### Matching a target band gap within films that contain cadmium

Search among 12 films that contain cadmium for a band gap of 1.703 eV within 0.100 eV, calculating one candidate at a time with PBE in GPAW 26.7.0. Each candidate already has a calculated mean nearest-neighbour distance, listed below.

| candidate | crystal structure | film | mean nearest-neighbour distance (Å) |
|---|---|---|---|
| ZnCdSeS(11-20) | P3m1 | 4.1 Å | 2.3632 |
| CdHg2Te2S(11-20) | P3m1 | 9.1 Å | 2.6775 |
| NaCdAu2Ge2(100) | Imm2 | 4.3 Å | 2.6496 |
| ZnCdTeSe(11-20) | R3m | 6.6 Å | 2.5345 |
| Al6Cd2Sn(100) | – | 9 Å, Sn at the surface | 2.8076 |
| Ca2CdPd(010) | – | 8 Å, Ca at the surface | 2.8731 |
| Cd2SnTe3(100) | I4/mmm | 4.4 Å | 2.8561 |
| BaCd2P2(11-20) | P-3m1 | 8.9 Å | 2.7366 |
| CdSO4(100) | Pmn2_1 | 13.2 Å | 1.6221 |
| CdSe(110) | zinc blende | 10.9 Å | 2.6350 |
| ZnCdSe2(11-20) | P3m1 | 6.3 Å | 2.4838 |
| CdHgS2(100) | Pmn2_1 | 12.7 Å | 2.5257 |

The choice is guided by earlier results for films that contain cadmium: where the mean nearest-neighbour distance is larger, the band gap is mostly smaller. Beginning with NaCdAu2Ge2(100), the result is 0.000 eV. The value lies below the target, and a candidate with a smaller mean nearest-neighbour distance is taken: ZnCdSeS(11-20) (2.3632 Å), which gives 2.478 eV. Linear estimate from the last two results: mean nearest-neighbour distance about 2.4528 Å. Closest remaining is ZnCdSe2(11-20), at 2.4838 Å, giving 1.887 eV. By a straight line through the last two points, the target lies near 2.5213 Å in mean nearest-neighbour distance. CdHgS2(100) (2.5257 Å) is nearest and gives 1.066 eV. The search stops here. Judging by the results so far and the rule that guided the search, the wanted crystal has a mean nearest-neighbour distance between 2.4838 Å and 2.5257 Å. None of the candidates not yet tried is in that range. The closest so far is ZnCdSe2(11-20), with 1.887 eV.